### Search over biaxial strain in the (0001) plane for a target phonon-limited electron mobility at 300 K in GaInN2 (P3m1)

The task for GaInN2 (P3m1) is to find the biaxial strain in the (0001) plane that brings its phonon-limited electron mobility at 300 K to 1566 cm²/(V s), within 10 cm²/(V s), using PBEsol calculations in Quantum ESPRESSO. The mobility also draws on other calculations: HSE06 bands from VASP, and GGA electron–phonon couplings from Quantum ESPRESSO. Only -3, -2, -1 and 0 % are available as settings for the runs.

Run 1, at 0 %, comes out at 1705 cm²/(V s). With the starting run at the edge of the range and its value too high, all remaining candidates lie on one side. Result for −1 %: 1659 cm²/(V s). The target should fall at about −3.0 %, going by a straight line through the last two runs. −3 % is the nearest available choice and gives 1495 cm²/(V s). From the last two runs, a linear estimate gives roughly −2.1 %. The closest setting that can be run is −2 %, and it yields 1571 cm²/(V s). That is within tolerance, so the search stops here.